# Adjusting strain along [100] under uniaxial stress to reach a specified volume per atom in Mg4SiGe (P4/mmm)

Which strain along [100] under uniaxial stress gives Mg4SiGe (P4/mmm) a volume per atom of 22.60 Å³, to within 0.04 Å³? This is determined by calculations with PBE in CP2K. Calculations are limited to -3, 0, +1.5 and +3 %.

The first run, at -3 %, gives 21.83 Å³. The current value is too low. Since stretching a crystal usually gives it more volume, the next run uses +1.5 %, which gives 22.53 Å³.

Moving further the same way, to +3 %, gives 22.72 Å³. The target, 22.60 Å³, lies between the results for +1.5 % and +3 %, which are adjacent settings. Both miss the tolerance. Closest: +1.5 % (22.53 Å³). A straight line between the two points gives about +2.1 %.

The runs are summarized below in the order in which they were performed.

| strain (%) | volume per atom (Å³) |
|---|---|
| -3 | 21.83 |
| 1.5 | 22.53 |
| 3 | 22.72 |